This search covers 14 crystals that contain tin. It seeks an effective hole mass of 1.57 mₑ (tolerance 0.06 mₑ) and calculates it with LAK in VASP 6.6.1 for one candidate at a time. Structural relaxation used a different method, r2SCAN.

The table lists the band gap of every candidate, taken from earlier calculations.

```
candidate,structure,band gap (eV)
ZrSnPb2Se6,Cm,1.2
Si11Sn,Cm,0.5
YTaNi2Sn2,R3m,0.5
BaSrTiSnO6,Pmmm,3.3
ZrHf6SnO16,Amm2,4.9
HfSn3Se4S4,R3m,0.8
SiGeSn2O8,Pmmm,2.6
Si2Ge3Sn,Pmn2_1,0.5
HfPt2SnS8,C2/c,1.3
SnSbPS6,R3,0.7
WSiSn2O8,R3m,2.3
Cs2GeSnBr6,P4/mmm,0.3
Ba3HfSn2O9,P4/mmm,2.6
Si5Ge6Sn,Cm,0.8
```

Among crystals that contain tin, a larger band gap has mostly gone with a larger effective hole mass in earlier results, and the choice follows this. First: Si2Ge3Sn, with an effective hole mass of 0.22 mₑ. That is too low, so a crystal with a larger band gap is next: Ba3HfSn2O9, at 2.6 eV. It gives 1.55 mₑ. This is the crystal the search was for, and no further candidate is checked.